The target is a uniaxial stress of 1.534 GPa for Zr4ZnGeC2 (P-6m2), with an accepted deviation of 0.300 GPa. The required strain along [11-20] under uniaxial stress is found from a series of SevenNet-0 calculations in SevenNet. No setting other than -2.4, -1.2, +1.2 and +2.4 % can be used in a run.

A first calculation at -2.4 % yields -2.680 GPa.

Because more stretching needs more tensile stress and the current value is too low, +1.2 % is chosen for the next run. It yields 1.372 GPa.

The target is thereby met within the tolerance, so no further runs are made.